# Finding the share of In replaced by Al at which InO (I4/mmm) reaches a target volume per atom

This search varies the share of In replaced by Al for InO (I4/mmm) until its volume per atom comes within 0.300 Å³ of 16.796 Å³. Each run uses r2SCAN in VASP. Runs are possible only at 0, 25, 50, 75 and 100 %.

At 75 %, the first result is 13.979 Å³. The result falls short of the target. With one run the direction is unknown, so the next run uses 25 %, which gives 16.793 Å³. This meets the target of 16.796 Å³ within the tolerance, and the search stops.